# Finding a suitable surface energy among films with (001) faces that contain tungsten

The task is to find, among 15 films with (001) faces that contain tungsten, a crystal whose surface energy is 3.10 J/m², to within 0.08 J/m². Each candidate is calculated in turn with PET-OMat-S in UPET 0.3.1. Earlier calculations already give the mean nearest-neighbour distance of each candidate, as listed in the table below.

| candidate | crystal structure | film | mean nearest-neighbour distance (Å) |
|---|---|---|---|
| In2WO6(001) | P4_2/mnm | 9.6 Å | 1.992 |
| WSiGe(001) | Cmcm | 4.6 Å | 2.542 |
| IrW(001) | Pmma | 4.8 Å | 2.670 |
| Cr2WSi6(001) | C222 | 12.8 Å | 2.452 |
| CoWP(001) | Pnma | 10.0 Å | 2.263 |
| GaW4S8(001) | F-43m | 4.9 Å | 2.359 |
| NbWMo(001) | Cmcm | 4.6 Å | 2.636 |
| ReW2(001) | Fmmm | 19.8 Å | 2.694 |
| Al12W(001) | Im-3 | 11.4 Å | 2.709 |
| Ta2WSi6(001) | C222 | 19.6 Å | 2.558 |
| TaW2Si6(001) | Fmmm | 20.7 Å | 2.610 |
| TaW2Mo(001) | C2/c | 4.5 Å | 2.596 |
| WMo(001) | Imma | 13.3 Å | 2.692 |
| W3Mo2(001) | C2/m | 10.0 Å | 2.652 |
| VW2Si6(001) | Immm | 9.5 Å | 2.541 |

Among films with (001) faces that contain tungsten, earlier results show a general pattern: where the mean nearest-neighbour distance is larger, the surface energy is mostly higher as well. This helps guide the search.

For the first candidate, GaW4S8(001), the surface energy is 0.39 J/m². As the value falls short of the target, a crystal with a larger mean nearest-neighbour distance is chosen next. This is ReW2(001), at 2.694 Å, and the result is 3.15 J/m². This matches the target within the tolerance, so this crystal is the one we were looking for.